Target: a volume per atom of 18.8 Å³ ± 0.6 Å³, among 16 crystals that contain germanium. Each volume per atom is calculated individually with PET-OMAD-S in UPET 0.3.1.

The mean atomic mass of each candidate is already known:

```
candidate      structure  mean atomic mass (u)
TiNiGe      half-Heusler                    60
Sc2GeTe4            Cccm                    96
Ti3GeO8             Pmmm                    29
GeSnS2            Cmc2_1                    64
Ge2SnSe3              Cm                    83
Si3Ge5             P-43m                    56
GeSn4C3            P-4m2                    73
Ti3WSi5Ge3            P2                    57
HfSi4GeN8            R3m                    34
Si14GeSn           P-42m                    37
BaZrAl4Ge4          P2/m                    63
SrCuAuGe2          I-4m2                    99
Zr2SiGe             Immm                    71
Ge7C               P-43m                    65
SiGe3Sn2N8            Pm                    43
Si3Ge2Sn3            R3m                    73
```

Previous results for crystals that contain germanium show mean atomic mass and volume per atom rising together in most cases, with a higher mean atomic mass usually paired with a larger volume per atom. This guides the selection.

First, TiNiGe is calculated, giving a volume per atom of 14.6 Å³.

Since the value is too low, we choose GeSn4C3, whose mean atomic mass is higher at 73 u. The result is 18.6 Å³.

This crystal meets the target of 18.8 Å³ within tolerance, so the search stops.